The question was at which biaxial strain in the (001) plane the strain normal to the plane of MgO (rock salt) comes to 0.48 %, within 0.10 %. We answered it with PBE+D2 calculations in Quantum ESPRESSO 7.5. No setting other than -1.6, -0.8, +0.8 and +1.6 % is accessible to the calculations.

The initial run at -1.6 % resulted in 0.99 %.

So far the result is too high. It is known that a crystal that is stretched in a plane usually gets thinner across it. The search therefore moves to -0.8 %. There the value is 0.49 %. This lies within the tolerance of the target value. No further runs are needed.